This search looks for the strain along [100] under uniaxial stress that gives SrPb (Cmcm) a density of 6.65 g/cm³, with a tolerance of 0.01 g/cm³. All runs use PBE+D3 in CP2K. Runs are available only at -1, 0, +1 and +2 %.

At +1 %, the first result is 6.61 g/cm³. It is known that stretching a crystal usually lowers its density. The value so far being too low, 0 % was chosen next and gave 6.65 g/cm³. The value is close enough to the target, so no further run is needed. The search took two runs.